Among 10 films that contain cadmium, one with an ionisation energy of 7.1 eV within 0.1 eV is sought. HSE06@PBE calculations in GPAW 26.7.0 treat one candidate at a time. All crystal structures are those relaxed with PBE before the present runs.

Known band gap of the candidates, from earlier calculations:

| candidate | crystal structure | film | band gap (eV) |
|---|---|---|---|
| Cd2TeS(110) | – | 9 Å, S at the surface | 1.56 |
| ZnCd2Se3(100) | I-4m2 | 4.3 Å | 2.76 |
| CdZnS2(11-20) | P3m1 | 4.0 Å | 3.66 |
| CdPbSeS(11-20) | R3m | 6.2 Å | 2.74 |
| Cd5Te3S2(110) | – | 12 Å, S at the surface | 1.40 |
| Zn2CdHgS4(11-20) | P3m1 | 8.0 Å | 2.56 |
| Zn2CdSe2S(010) | Cm | 6.1 Å | 2.74 |
| Cd2HgSeS2(11-20) | P3m1 | 8.6 Å | 1.97 |
| BeCdHgTe3(11-20) | P3m1 | 8.9 Å | 1.87 |
| MgZnCdTe3(11-20) | P3m1 | 6.8 Å | 2.52 |

In earlier results for films that contain cadmium, those whose band gap is larger mostly have a higher ionisation energy. The selection follows this rule, restricted to films that contain cadmium.

Cd2HgSeS2(11-20) comes first and gives 6.4 eV.

Too low: the search moves to a larger band gap, choosing ZnCd2Se3(100) (2.76 eV). The result is 6.3 eV.

ZnCd2Se3(100) goes against the expected trend and lands further from the target. The band gap alone does not decide, and the search goes on. The next candidate, CdZnS2(11-20), has a larger band gap of 3.66 eV and gives 7.1 eV.

This crystal is the one that was looked for. No further candidates are checked.